Search among aluminium-doped crystals for a set substitution energy

Which of 10 aluminium-doped crystals has a substitution energy of 0.611 eV, to within 0.100 eV? Each candidate is calculated in turn with MACE-MPA-0+D3(BJ) in MACE 0.3.16.

The candidates and their distance to the site's neighbours, taken from earlier calculations, are shown below.

```
candidate    crystal structure                                                              defect  mean distance to neighbours (Å)
GaIn3O6                     R3                                          Al-doped, cell of 40 atoms                            1.967
ZnN2O6                    Pa-3                                          Al-doped, cell of 36 atoms                            1.935
Si5SnC6                   P3m1                                          Al-doped, cell of 36 atoms                            2.001
Cd3Cu2Sn3O8                 C2                                          Al-doped, cell of 32 atoms                            1.797
MgZn2O3                     R3                                          Al-doped, cell of 24 atoms                            1.802
CdHgBr4                  P-4m2   Al-doped, +2% biaxial strain in the (001) plane, cell of 24 atoms                            2.347
MgZnCd2Te4                 I-4                                          Al-doped, cell of 32 atoms                            2.670
GaIn3Se2S2                P3m1  Al-doped, −3% biaxial strain in the (0001) plane, cell of 32 atoms                            2.493
MgGeP2                  Pna2_1                                          Al-doped, cell of 32 atoms                            2.349
ZnSnBr6                      –                                   Al-doped, sheet, cell of 32 atoms                            2.539
```

For aluminium-doped crystals, previous results suggest that the substitution energy is mostly higher when the distance to the site's neighbours is larger, and the candidates are chosen with this in mind.

Al-doped MgGeP2 is tried first and gives -0.782 eV.

The value is below the target. The next candidate has a larger distance to the site's neighbours: Al-doped MgZnCd2Te4, at 2.670 Å, which gives 0.533 eV.

The search is complete after two runs, as this is the crystal sought.